Take SiC (R3m). Which biaxial strain in the (0001) plane gives it a strain normal to the plane of 0.146 %, to within 0.020 %? We'll find out by running PET-OMat-S in UPET. Runs are possible at -1, -0.5, +0.5 and +1 %. That's the full list.

At -0.5 %, the result is 0.096 %. That's our starting point.

The last value was too low. We know a crystal that is stretched in a plane usually gets thinner across it. That tells us the side to search. -1 % is next, and it gives 0.199 %. We cannot meet the target of 0.146 % with any setting. The two neighbours -1 % and -0.5 % bracket it. Each one misses. The closer one is -0.5 %, at 0.096 %. Straight-line interpolation gives about -0.74 %.